The mean nearest-neighbour distance of crystals that contain copper: finding a match to a target

Which of 10 crystals that contain copper has a mean nearest-neighbour distance of 2.4380 Å, within 0.0300 Å? The mean nearest-neighbour distance is calculated with PET-OMat-S in UPET 0.3.1, one candidate at a time.

Known values of mean atomic mass for the candidates:

<table>
<tr><th>candidate</th><th>structure</th><th>mean atomic mass (u)</th></tr>
<tr><td>Ni4CuAgSnSb</td><td>I-4m2</td><td>81</td></tr>
<tr><td>BaLaCuBO5</td><td>P4bm</td><td>48</td></tr>
<tr><td>CoCu5Sn6</td><td>R-3</td><td>91</td></tr>
<tr><td>Cu4GeTe5</td><td>R-3m</td><td>96</td></tr>
<tr><td>Na2CuBr2Cl</td><td>P3m1</td><td>51</td></tr>
<tr><td>CuAuSn</td><td>I4/mmm</td><td>126</td></tr>
<tr><td>Mg2Co3Cu3C2</td><td>P-4m2</td><td>44</td></tr>
<tr><td>NiCu3</td><td>Cmme</td><td>62</td></tr>
<tr><td>In3Cu2Ag2Sn</td><td>Pmm2</td><td>101</td></tr>
<tr><td>CuAg5Sn2</td><td>Pmm2</td><td>105</td></tr>
</table>

For crystals that contain copper, earlier results link a higher mean atomic mass to a larger mean nearest-neighbour distance in most cases, which guides the choice of candidate.

For Cu4GeTe5, the first candidate, the mean nearest-neighbour distance is 2.7666 Å. This is more than the target, which points toward a lower mean atomic mass. Ni4CuAgSnSb, with 81 u, gives 2.5906 Å. Through the last two results, a straight line meets the target near a mean atomic mass of 68 u. NiCu3, with 62 u, is closest of those left and gives 2.4502 Å. This is the crystal that was looked for, and the search ends.